Which of the crystals that contain chromium has the bulk modulus we want

We look for a crystal with a bulk modulus of 245.33 GPa, within 8.00 GPa, among 13 crystals that contain chromium, calculating one candidate after another with PET-OMat-S in UPET. Here are the candidates alongside their volume per atom, as found in earlier calculations.

| candidate | volume per atom (Å³) |
|---|---|
| CrC (rock salt) | 8.42 |
| NbCrN2 (R-3m) | 9.84 |
| CrWO6 (P2_1) | 13.45 |
| Hf2Nb2CrN5 (I4/mmm) | 10.97 |
| TaCrN2 (R-3m) | 9.66 |
| TiCrN (P3m1) | 10.94 |
| Cs4CrPtF12 (R-3m) | 21.67 |
| ZrTiCr2Fe2 (Amm2) | 13.68 |
| TiCrH (Amm2) | 10.05 |
| CrAl8W (C2/m) | 15.05 |
| Hf2CrCN2 (P3m1) | 10.97 |
| TiCrCN (Pmmm) | 9.51 |
| CrWB8 (C2/m) | 8.06 |

Previous results for crystals that contain chromium suggest a useful rule: where the volume per atom is larger, the bulk modulus is mostly lower. The search makes use of this.

Beginning with Cs4CrPtF12, we obtain a bulk modulus of 14.27 GPa. The last result is too low. Going to a smaller volume per atom means Hf2Nb2CrN5, with 10.97 Å³, and its result is 241.73 GPa. This is the crystal being sought, so the search ends here.